# Density of Nb3Te4 (P6_3/m) as a function of strain along [1-100] under uniaxial stress

The target is a density of 7.18 g/cm³ for Nb3Te4 (P6_3/m), with a tolerance of 0.01 g/cm³. The setting varied is strain along [1-100] under uniaxial stress, and each point is calculated with r2SCAN in VASP. Calculations are available only at -3, -2, -1 and 0 %.

The search begins at 0 %, with a result of 7.08 g/cm³. Because stretching a crystal usually lowers its density, a value that is too low points to −1 % as the next setting. That run gives 7.12 g/cm³.

The direction is right, so the search continues further, to −2 %, and obtains 7.15 g/cm³. A straight line through the two latest results crosses the target at roughly −3.0 %. With −3 % as the nearest available setting, the run gives 7.18 g/cm³. With the result this close to 7.18 g/cm³, within the tolerance, no further runs are needed. The search took four runs.